Among 13 crystals of three elements, the search looks for a transverse speed of sound of 1.884 km/s, within 0.090 km/s. Each candidate receives its own calculation with PET-MAD-S 1.6 in UPET. The table below lists the volume per atom for each candidate, taken from earlier calculations.

| candidate | structure | volume per atom (Å³) |
|---|---|---|
| Ga2In3P5 | Imm2 | 23.40 |
| Th3LaZn2 | Fmm2 | 27.22 |
| HfSiS | P4/nmm | 16.56 |
| PtPb3S8 | R-3m | 25.24 |
| TaNbW2 | Pmmm | 16.89 |
| Ga5InP6 | P3m1 | 21.11 |
| SnPb6Te7 | R-3m | 34.80 |
| YGa2N3 | P-3m1 | 11.05 |
| Zr2HfN3 | P-3m1 | 12.00 |
| Li4Br3Cl | Pm-3m | 19.54 |
| Ti3WSi4 | Pmm2 | 14.63 |
| Hg5Se4S | R3m | 29.06 |
| Mg2CdAg3 | P-3m1 | 18.19 |

Among crystals of three elements, a larger volume per atom mostly goes with a lower transverse speed of sound, according to earlier results. The search uses this to choose candidates. The search starts with HfSiS, whose transverse speed of sound comes out at 3.361 km/s. That is too high, so the next candidate has a larger volume per atom: Th3LaZn2, with a volume per atom of 27.22 Å³. It gives 1.390 km/s. A straight line through the last two results puts the target at a volume per atom of about 24.55 Å³. Among the remaining candidates, PtPb3S8 comes nearest (25.24 Å³) and gives 1.906 km/s. This crystal meets the target of 1.884 km/s, so no further candidate follows.